The task is to find the biaxial strain in the (110) plane at which Y2O3 (P-42_1c) has a density of 3.993 g/cm³, within 0.005 g/cm³, using CHGNet 0.3.0 in the chgnet package. The choice is limited to 0, +0.8, +1.6 and +2.4 %, since runs are possible only there.

The search starts at +2.4 %, which gives 3.926 g/cm³. The value so far is too low. Since stretching a crystal usually lowers its density, the next setting is +0.8 %, which gives 3.991 g/cm³. That is close enough to 3.993 g/cm³. The search needed two runs in all.